The question is at which pressure the lattice parameter a of B2PN (P-6m2) reaches 2.8967 Å, within 0.0008 Å. I answered it with r2SCAN+D3(BJ) calculations in VASP. Only the following settings are available for the runs: 0, 1, 2 and 4 GPa.

I started at 0 GPa, which gives 2.9046 Å. The value so far is too high. Since pressure usually shortens the lattice parameters, the next setting to try is 2 GPa, and that gives 2.8962 Å. That is within the tolerance, so the search stops here. Interpolated between the runs, the setting for exactly 2.8967 Å is about 1.88 GPa.